Which of 15 crystals that contain sulfur has a Young's modulus of 119 GPa within 5 GPa? Candidates calculated in turn with PBEsol using the unnamed code.

Candidates with their volume per atom, as calculated before:

| candidate | volume per atom (Å³) |
|---|---|
| Hg5Se4S (R3m) | 28.13 |
| Mg4TeS3 (Pm) | 24.81 |
| Li2BeSnS4 (I-4) | 19.36 |
| Hf2Ni3S2 (R-3m) | 14.22 |
| ZnIn2S4 (spinel) | 21.16 |
| Mg4CdSe4S (Imm2) | 25.80 |
| Cd4TeSe2S (Pm) | 28.61 |
| SrAlGaS4 (P4/nbm) | 22.90 |
| Mg2SeS (R-3m) | 18.79 |
| CaMgAlAgS4 (I-4) | 23.27 |
| Pb3SeS2 (Immm) | 26.61 |
| Pb2SeS (P2/m) | 27.02 |
| Ti2Ni3S2 (R-3m) | 13.02 |
| Mg2ZnHgS4 (I-42m) | 22.25 |
| Pb3Se2S (Immm) | 27.51 |

For crystals that contain sulfur, earlier results give a trend: where the volume per atom is larger, the Young's modulus is mostly lower. The choice of candidates follows this.

1. First candidate: Mg4CdSe4S. Young's modulus: 42 GPa.
2. Below target, so smaller volume per atom next: Mg2SeS, volume per atom 18.79 Å³, gives 119 GPa.

This is the crystal sought. Search closed.